### Finding the biaxial strain in the (100) plane that gives ZrO2 (Pca2_1) a chosen density

Calculations with rigid-ion Morse in LAMMPS 22 Jul 2025 are used to find out at which biaxial strain in the (100) plane the density of ZrO2 (Pca2_1) equals 5.90 g/cm³, within 0.01 g/cm³. Only the following settings are available for runs: -1, 0, +1 and +2 %.

The run at 0 % comes first and gives 5.98 g/cm³.

Here stretching a crystal usually lowers its density. With the value so far too high, that places the next run at +1 %, and the result there is 5.90 g/cm³.

Since this is within the tolerance, the search is finished after two runs.